To find which of 11 crystals of space group Pmma has a Young's modulus of 101 GPa within 7 GPa, we run PET-OMat-S calculations in UPET 0.3.1, one candidate at a time. Each candidate's volume per atom has been calculated before, and the values are gathered here.

| candidate | volume per atom (Å³) |
|---|---|
| VWN2 | 9.539 |
| Pd2SiGe | 15.270 |
| FeNi2Pt | 12.425 |
| FeRuSi4 | 13.575 |
| CoNiP2 | 12.208 |
| TiNbCo4 | 12.441 |
| Fe3Co | 11.500 |
| CoAuSn2 | 20.247 |
| InNi2Sb | 17.486 |
| ZrTaCu2 | 16.266 |
| SrGaSi | 24.123 |

Looking at earlier results for crystals of space group Pmma, a larger volume per atom usually comes with a lower Young's modulus. The search makes use of this.

Our first calculation, for SrGaSi, yields 82 GPa. The value falls short, so we move to CoAuSn2, with a smaller volume per atom of 20.247 Å³, and obtain 91 GPa. A straight line through the last two results puts the target at a volume per atom of about 15.940 Å³. Of the remaining candidates, ZrTaCu2 (16.266 Å³) comes closest, and it gives 105 GPa. That makes it the crystal the search was after, and it ends after three runs.